### Locating the strain along [110] under uniaxial stress at which Si4GeC5 (I-4m2) attains a target mean nearest-neighbour distance

The aim is to find the strain along [110] under uniaxial stress at which the mean nearest-neighbour distance of Si4GeC5 (I-4m2) reaches 1.9012 Å, within 0.0007 Å. This is determined by a series of PBEsol calculations in the unnamed code. Within this study, a crystal can be evaluated at -2.4, -1.2, 0, +1.2 and +2.4 % only.

The initial setting is 0 %. This gives 1.8970 Å. So far the value is too low. It is known that stretching a crystal usually moves its atoms apart. The search therefore moves to +2.4 %, and the result is 1.9050 Å.

The last two results, joined by a straight line, point to about +1.3 %. Calculation at the nearest available setting, +1.2 %, returns 1.9008 Å. This agrees with the target of 1.9012 Å within the tolerance, and the search ends after three runs.